The search covers 13 crystals of space group R3m that contain arsenic and looks for a band gap of 0.686 eV within 0.030 eV. Each candidate is calculated in turn with SCAN in VASP. The structures were relaxed beforehand with r2SCAN. Candidates and their known mean atomic mass:

```
candidate,mean atomic mass (u)
Ga4In3As5P2,75.71
Ga4CdAs4S,72.30
AlIn4As2P3,72.90
Al5B2As7,48.64
In5As4N,88.78
Ga3In2SbAs4,86.03
AlIn4Sb2As3,95.45
In5SbAs4,99.55
AlB4As2P3,31.30
AlGa3TlAs5,81.51
GaSbAsP,74.34
Al2SbAs,62.66
AlGaIn2As4,78.25
```

In earlier results on crystals of space group R3m that contain arsenic, mean atomic masses and band gaps mostly move in opposite directions, a higher mean atomic mass going with a smaller band gap. The search relies on this. First, Ga3In2SbAs4 is calculated. Its band gap is 0.000 eV. The result lies below the target, so the search moves to a lower mean atomic mass. Al5B2As7, at 48.64 u, gives 0.683 eV. This is the crystal being looked for. The search ends after two runs.